The density of LaPd3 (Cu3Au type) as a function of biaxial strain in the (001) plane: work so far

We want to find the biaxial strain in the (001) plane at which the density of LaPd3 (Cu3Au type) comes to 10.99 g/cm³, to within 0.02 g/cm³, using PBEsol calculations in Quantum ESPRESSO 7.5. We can run the calculation at -3.6, -2.4, -1.2 and 0 %, but not at settings between these values.

The first run, at -2.4 %, gives 10.84 g/cm³. Our current value was too low. Physics helps here: stretching a crystal usually lowers its density. That fixes the side of the next setting, -3.6 %, and the run there gave 10.98 g/cm³. The value is within the tolerance, and we stopped the search at this point, after two runs in total.